Question: which of 13 crystals of space group Amm2 has a density of 10.770 g/cm³, within 0.400 g/cm³? The density is calculated with EAM in LAMMPS, one candidate at a time. The table lists the known mean atomic mass of each candidate.

```
candidate    mean atomic mass (u)
Fe3CoCuPd                   66.07
Co2Ni2Pd3Pt                 93.70
Fe6CoNi                     56.59
Fe3Co5                      57.78
TaW                        182.39
Fe3Ni5Pt4                  103.44
Fe2NiCu4Pt                  77.46
Fe9NiPdPt                   71.90
TaWMo                      153.58
Fe4NiCu2Pt                  75.53
FeNi2W7                    146.01
Co9Cu                       59.39
AgAu2PdPt2                 166.40
```

Guide: among crystals of space group Amm2, earlier results link a higher mean atomic mass with a higher density in most cases.

The search starts with TaW, which gives 18.037 g/cm³. The result is above the target. A lower mean atomic mass is needed, so Co2Ni2Pd3Pt (93.70 u) comes next and gives 11.974 g/cm³. A linear estimate puts the target at a mean atomic mass of about 76.09 u. Fe4NiCu2Pt, at 75.53 u, is the nearest remaining candidate and gives 10.726 g/cm³. This matches the target of 10.770 g/cm³, so this crystal is the one sought. The search ends after three runs.